Which of 14 crystals that contain antimony comes to an effective hole mass of 0.351 mₑ, within 0.030 mₑ, is found by calculating the candidates one after another with r2SCAN in GPAW.

For each of the candidates, the band gap is known from previous calculations:

<table>
<tr><th>candidate</th><th>band gap (eV)</th></tr>
<tr><td>Al4SbAs3 (P3m1)</td><td>1.087</td></tr>
<tr><td>AlGaIn2Sb4 (I-42m)</td><td>0.550</td></tr>
<tr><td>AlGa2Sb3 (Cm)</td><td>0.644</td></tr>
<tr><td>Ga4SbAs3 (Pmm2)</td><td>0.518</td></tr>
<tr><td>AlGa3SbP3 (R3m)</td><td>0.900</td></tr>
<tr><td>Ba2AgSb (Heusler)</td><td>0.436</td></tr>
<tr><td>Cs2AgSbBr6 (Fm-3m)</td><td>1.110</td></tr>
<tr><td>TlSbO3 (R-3)</td><td>2.973</td></tr>
<tr><td>AlGa2SbP2 (I-4m2)</td><td>0.924</td></tr>
<tr><td>Hf4CoIr3Sb4 (P-43m)</td><td>1.332</td></tr>
<tr><td>Na6SbAsO8 (P23)</td><td>3.333</td></tr>
<tr><td>AlGaIn2Sb2As2 (Pmm2)</td><td>0.354</td></tr>
<tr><td>Al2GaIn2SbAs4 (Cm)</td><td>0.873</td></tr>
<tr><td>AlIn2SbP2 (I-4m2)</td><td>0.832</td></tr>
</table>

In earlier results for crystals that contain antimony, the band gap and the effective hole mass have mostly risen together, so that a larger band gap meant a larger effective hole mass. The search follows this trend.

1. The first candidate is Ga4SbAs3, whose effective hole mass comes out at 0.092 mₑ.
2. The last result lies below the target, which calls for a larger band gap. The candidate AlIn2SbP2, at 0.832 eV, yields 0.179 mₑ.
3. Joining the last two results with a straight line points to a band gap near 1.453 eV. The closest remaining candidate is Hf4CoIr3Sb4, at 1.332 eV, which yields 0.335 mₑ.

This is close enough to the target of 0.351 mₑ, so this crystal is the one the search was looking for, found after three runs.